Among 11 phosphorus-doped crystals, the task is to find a crystal whose change in volume per atom is -0.625 % to within 0.100 %. The change in volume per atom is calculated with PET-OMat-S+D3(BJ), in UPET, candidate by candidate.

Earlier calculations give the following distance to the site's neighbours for each candidate.

```json
[
  {"candidate": "W2Mo3Se7S3", "crystal structure": "Cm", "defect": "P-doped, cell of 30 atoms", "mean distance to neighbours (Å)": 2.44},
  {"candidate": "HfSe2", "crystal structure": "CdI2 type", "defect": "P-doped, −1.5% biaxial strain in the (0001) plane, cell of 27 atoms", "mean distance to neighbours (Å)": 2.52},
  {"candidate": "LiHS", "crystal structure": "Pmc2_1", "defect": "P-doped, cell of 24 atoms", "mean distance to neighbours (Å)": 1.43},
  {"candidate": "Zn3Cd2SeS4", "crystal structure": "R3m", "defect": "P-doped, cell of 30 atoms", "mean distance to neighbours (Å)": 2.30},
  {"candidate": "SiC3", "crystal structure": "R3m", "defect": "P-doped, −0.75% biaxial strain in the (0001) plane, cell of 28 atoms", "mean distance to neighbours (Å)": 1.94},
  {"candidate": "ZrZnN2", "crystal structure": "P3m1", "defect": "P-doped, cell of 36 atoms", "mean distance to neighbours (Å)": 2.47},
  {"candidate": "MgZnSe2", "crystal structure": "R-3m", "defect": "P-doped, cell of 52 atoms", "mean distance to neighbours (Å)": 2.52},
  {"candidate": "BiSbTe2S", "crystal structure": "R3m", "defect": "P-doped, +1% biaxial strain in the (0001) plane, cell of 35 atoms", "mean distance to neighbours (Å)": 3.13},
  {"candidate": "MoS2", "crystal structure": "P6_3/mmc", "defect": "P-doped, +1% biaxial strain in the (0001) plane, cell of 24 atoms", "mean distance to neighbours (Å)": 2.45},
  {"candidate": "Zn5CdSe3S3", "crystal structure": "P3m1", "defect": "P-doped, cell of 36 atoms", "mean distance to neighbours (Å)": 2.29},
  {"candidate": "Ga2TeSe", "crystal structure": "R3m", "defect": "P-doped, −1.2% biaxial strain in the (0001) plane, cell of 28 atoms", "mean distance to neighbours (Å)": 2.37}
]
```

For phosphorus-doped crystals, earlier data link a larger distance to the site's neighbours to a smaller change in volume per atom in most cases, and this steers the selection.

The search starts with P-doped BiSbTe2S, which gives -1.312 %.

Below target. Next is P-doped HfSe2, whose distance to the site's neighbours is smaller, at 2.52 Å. It returns -0.573 %.

Close enough to -0.625 %, so this crystal is the one looked for.